### Screening films with (0001) faces for a target ionisation energy

Goal: among 13 films with (0001) faces, find one with an ionisation energy of 5.137 eV within 0.200 eV. The ionisation energy is computed with PBEsol in VASP 6.6.1 for one candidate after another.

The candidates and their band gaps, taken from earlier calculations, are listed below.

| candidate | crystal structure | film | band gap (eV) |
|---|---|---|---|
| SnO2(0001) | P3_121 | 12.5 Å | 1.511 |
| Mg2Pt3O8(0001) | R-3m | 14.5 Å | 1.293 |
| SiO2(0001) | P3_121 | 12.7 Å | 3.735 |
| LiNbO3(0001) | R-3 | 18.9 Å | 3.967 |
| CO2(0001) | P3_221 | 7.7 Å | 5.297 |
| RbSn3(0001) | P6_3/mmc | 10.7 Å | 0.255 |
| MgSnO3(0001) | R-3 | 9.4 Å | 3.036 |
| Sc2O3(0001) | R-3c | 7.1 Å | 4.776 |
| CaMg2Bi2(0001) | P-3m1 | 15.2 Å | 0.596 |
| Lu2O3(0001) | P-3m1 | 16.9 Å | 4.054 |
| Sb(0001) | R-3m | 3.7 Å | 0.879 |
| Sn3N4(0001) | P6_3/m | 3.4 Å | 1.223 |
| Ga2Se3(0001) | P6_122 | 9.6 Å | 1.174 |

For films with (0001) faces, earlier results link a larger band gap to a higher ionisation energy in most cases. That guided which candidate I took.

1. I began with Ga2Se3(0001). Its ionisation energy comes out as 5.800 eV.
2. Since the result is above the target, I picked a crystal with a smaller band gap: CaMg2Bi2(0001), at 0.596 eV. It gives 3.800 eV.
3. A straight line through the last two results puts the target at a band gap of about 0.982 eV. Of the remaining candidates, Sb(0001) comes nearest (0.879 eV), and it gives 5.113 eV.

The result meets the target value 5.137 eV, so this is the crystal I was looking for.